### Finding the biaxial strain in its plane at which Si3C5 (single layer) reaches a target band gap

To find the biaxial strain in its plane that gives Si3C5 (single layer) a band gap of 1.053 eV (within 0.020 eV), I ran a series of r2SCAN calculations in GPAW 26.7.0. The set of settings is fixed at -1.6, -0.8, 0, +0.8 and +1.6 %, and runs outside that set are not possible.

Starting at 0 %, the calculation gives 0.878 eV. The value is below the target. With only one point the direction is unknown, so I tried +0.8 % next, which gives 0.971 eV.

Drawing a straight line through the last two points puts the target near +1.51 %. I used +1.6 %, the closest available setting, and got 1.053 eV. That falls within the tolerance around the target, which ends the search.